This section identifies which of 13 crystals of two elements has an effective electron mass of 0.435 mₑ, within 0.040 mₑ. We calculated candidates one by one with mBJ in VASP. The crystal structures had been relaxed beforehand with r2SCAN.

For each candidate, the minimum direct gap is known from earlier calculations, as shown in the following table.

```
candidate           minimum direct gap (eV)
Ta2O5 (Pmm2)                          3.997
AlAs (zinc blende)                    2.897
ZnS (wurtzite)                        3.844
SnO2 (P6_222)                         4.438
TiO2 (Pbca)                           3.223
SiO2 (C2/c)                           8.695
LiCl (rock salt)                      8.527
GaAs (zinc blende)                    1.541
MgS (P6_3mc)                          5.063
HgS (wurtzite)                        0.710
SiO2 (I-42d)                          9.183
Cs3As (Fm-3m)                         1.694
CaCl2 (Pnnm)                          6.692
```

Earlier results for crystals of two elements show that those with a larger minimum direct gap mostly have a larger effective electron mass. We used this to guide the choice.

The first calculation, for Ta2O5, gives 0.706 mₑ. The result exceeds the target. Cs3As, with its smaller minimum direct gap of 1.694 eV, gives 0.439 mₑ. The result is within the tolerance, so the search ends with this crystal after two runs.